The task is to find, among 11 crystals of space group R-3m, one with a volume per atom of 11.69 Å³ ± 0.40 Å³. The candidates are calculated one after another with r2SCAN in the unnamed code. The mean atomic mass of each candidate is already known and listed below.

| candidate | mean atomic mass (u) |
|---|---|
| Ag4Te3 | 116.33 |
| Ca3LiMgB3N6 | 19.14 |
| MgZn3C4N8 | 23.78 |
| Al2Cu3Ag3 | 71.03 |
| HfNbC2 | 73.85 |
| InAgSeS | 83.43 |
| SnN3 | 40.18 |
| Ta5C2N3 | 97.08 |
| TiV2C2 | 34.75 |
| PtRh | 149.00 |
| BaPt4O8 | 80.43 |

For crystals of space group R-3m, earlier results indicate that a higher mean atomic mass mostly goes with a larger volume per atom. The search uses this relation.

The search begins with Ag4Te3, and the result is 24.68 Å³. This is too high, so a crystal with a lower mean atomic mass is taken next: Ca3LiMgB3N6, with 19.14 u. It gives 11.98 Å³. Since this value is within the tolerance of the target, the crystal is the one sought, found after two runs.